Among 14 crystals that contain tellurium, the one with a longitudinal speed of sound of 2.95 km/s, within 0.07 km/s, was sought. The longitudinal speed of sound was calculated for one candidate at a time at the r2SCAN level with the unnamed code. The following table lists the candidates together with their volume per atom, taken from earlier calculations.

| candidate | volume per atom (Å³) |
|---|---|
| LiInTe2 (I-42d) | 33.389 |
| Cd3HgTe2SeS (Cm) | 31.093 |
| ZnCdHgTe3 (P3m1) | 33.051 |
| HgCdTe2 (R3m) | 35.379 |
| Mg2TeSe (R3m) | 29.885 |
| GaAg2BTe4 (I-4) | 27.454 |
| AlCdBiTe (R3m) | 33.572 |
| NaLiTe (P4/nmm) | 25.010 |
| RuTe2 (Pa-3) | 22.275 |
| K2AlInTe4 (I-42m) | 34.044 |
| Ca2Mg4Te3S3 (C2/m) | 24.396 |
| PdPt3Te3Se5 (R3) | 21.640 |
| ZnTe2O5 (Pbcn) | 14.651 |
| Mg3Te2Se (P3m1) | 31.163 |

Among crystals that contain tellurium, a larger volume per atom has been found in earlier results to go mostly with a lower longitudinal speed of sound, and the selection was guided accordingly.

The calculation for NaLiTe, chosen as the first candidate, yielded 3.63 km/s. As the value was too high, Cd3HgTe2SeS was taken next because of its larger volume per atom of 31.093 Å³. A value of 3.28 km/s was obtained. Since the value exceeded the target, K2AlInTe4, with a larger volume per atom of 34.044 Å³, was calculated next, yielding 2.86 km/s. According to a linear estimate, the target corresponded to a volume per atom of about 33.412 Å³. The next candidate was LiInTe2 (33.389 Å³), which gave 2.99 km/s. Agreement within the tolerance was thereby obtained, and the search among the crystals was ended after four runs.